## Matching a wanted maximum atomic spin moment within crystals that contain palladium

The target is a maximum atomic spin moment of 2.09 μB, within 0.05 μB, and the candidates are 10 crystals that contain palladium. Calculations with LAK in VASP are run for one candidate after another. The crystal structures used here were relaxed beforehand with PBEsol.

Previous calculations have determined the density of states near the Fermi level of each candidate. These values are collected in the table below.

```
candidate           DOS within 0.2 eV of the Fermi level (states/eV per atom)
Co3PdPt3 (R3)                                                             0.6
Fe3Pd2Re3 (Amm2)                                                          0.8
Co6NiPd (Pm)                                                              0.7
FeNiPdPt (R3m)                                                            0.8
Co2PdPt (Pmmm)                                                            0.7
Co4NiPd3 (Amm2)                                                           0.7
FeCoCuPd (Pmmm)                                                           0.5
Fe2CoNi2Pd3 (Amm2)                                                        0.4
Fe2Ni2Pd3Pt (Amm2)                                                        0.5
Fe2Pd3Pt3 (P4mm)                                                          0.5
```

Among crystals that contain palladium, a higher density of states near the Fermi level has mostly gone with a smaller maximum atomic spin moment in earlier results. This trend guides the choice of candidates.

The search begins with Co3PdPt3, which gives 2.20 μB. Since the value is too high, a candidate with a higher density of states near the Fermi level is chosen next. This is Co6NiPd, whose density of states near the Fermi level is 0.7 states/eV per atom, and its result is 2.07 μB. This crystal is the one that was looked for, so the search ends here.